For GaInSb2 (P-4m2), we look for the strain along [100] under uniaxial stress that gives a uniaxial stress of -0.450 GPa (within 0.090 GPa). Calculations with PET-OMat-S in UPET 0.3.1 will tell us. Our choice is limited to -1.6, -0.8, +0.8 and +1.6 %. Any other setting is outside what we can compute.

We begin with a run at -1.6 %. It returns -0.898 GPa. We are too low at the moment. Recall that more stretching needs more tensile stress. This points us to +0.8 %, which gives 0.440 GPa. From a straight line through the last two results, we expect the target near -0.80 %. The nearest setting on offer is -0.8 %. There we get -0.449 GPa. This is within the tolerance, and the search ends. In total we made three runs.